At which share of Nb replaced by Ta does the longitudinal speed of sound of Nb4CN (P2_1/m) come to 5.47 km/s, to within 0.06 km/s? Calculations with PET-OMat-S in UPET are used to find out. Runs are limited to 12.5, 62.5, 87.5 and 100 %.

The first run, at 12.5 %, gives 6.22 km/s. Because the first run was made at an end setting and gave a value above the target, the search can continue on one side only. The next run uses 87.5 % and gives 5.19 km/s. A straight line through the last two runs reaches the target at about 67 %. The nearest available setting is 62.5 %, which gives 5.45 km/s. The deviation from the target is within the tolerance, which ends the search.